# Search over the pressure for a specified lattice parameter a in BaSrZr2O6 (P4/mmm)

The aim here is to find the pressure at which BaSrZr2O6 (P4/mmm) has a lattice parameter a of 4.1859 Å, within 0.0030 Å, using PBE calculations in VASP. No intermediate settings are available, as runs are limited to 0, 2, 4, 6 and 8 GPa.

A first calculation at 0 GPa returns 4.2053 Å. Because pressure usually shortens the lattice parameters and the current value is too high, the workflow selects 4 GPa as the next setting. It returns 4.1703 Å. The last two runs, joined by a straight line, point to about 2.2 GPa. Running at the nearest available setting, 2 GPa, gives 4.1873 Å. As this falls within the tolerance, the search is complete after three runs.